At which biaxial strain in the (001) plane does CoPdSi2 (P2_1) attain a mean nearest-neighbour distance of 2.372 Å, within 0.002 Å? PBEsol calculations in Quantum ESPRESSO address this. We considered exclusively the values -4.5, -3, -1.5 and 0 %.

The first run, at 0 %, gives 2.379 Å.

At this stage the result is too high. It is known that stretching a crystal usually moves its atoms apart. The search therefore moves to −1.5 %, which yields 2.367 Å. The search ends without a match. Results for −1.5 % and 0 %, which are adjacent settings, bracket the target of 2.372 Å, but both fall outside the tolerance. Of the two, −1.5 % comes closest at 2.367 Å. Linear interpolation places the target near −0.9 %.